For SnC (R3m), I searched for the biaxial strain in the (0001) plane that gives a minimum direct gap of 0.781 eV within 0.020 eV, using calculations with r2SCAN in the unnamed code. The atomic positions and cell shapes come from a relaxation that I had done before with PBE. The settings available to me were -1.5, -0.75, 0, +0.75 and +1.5 %, and no others.

I began with a run at 0 %, which gave 0.906 eV. The first result was too high. To see which direction would bring it down, I also calculated at -0.75 % and got 0.950 eV. The straight line through the two most recent points meets the target at about +2.13 %, so I chose +1.5 % as the nearest possible setting. This gave 0.719 eV. A linear estimate from the last two runs put the target at about +0.90 %. I could not use that value exactly, so I ran +0.75 % instead and obtained 0.833 eV. So the search ended here. The settings +0.75 % and +1.5 % are next to each other, and their results bracket 0.781 eV without either being close enough. I report +0.75 % as the closest, with 0.833 eV. Drawing a straight line between the two results, I estimate that the target would be reached at about +1.09 %.